# Finding the shear strain between [010] and [001] that gives TiSi (Cmmm) a target Fermi velocity

This section searches for the shear strain between [010] and [001] at which TiSi (Cmmm) has a Fermi velocity of 4.16 ×10⁵ m/s, within 0.01 ×10⁵ m/s. The runs use PW91 in Quantum ESPRESSO 7.5. Results are available for 0, +1.12, +2.25 and +3.38 %, and nowhere in between.

At 0 %, the starting run gives 4.28 ×10⁵ m/s. With the first run at an extreme setting and a result above the target, there is no room to go further out. The search continues with +1.12 % and obtains 4.26 ×10⁵ m/s. That step moved in the right direction without reaching the target. A run at +2.25 %, further on, gives 4.21 ×10⁵ m/s. Drawing a straight line through the last two results puts the target near +3.4 %. The closest setting on offer, +3.38 %, gives 4.16 ×10⁵ m/s. With the target of 4.16 ×10⁵ m/s met within the tolerance, the search ends.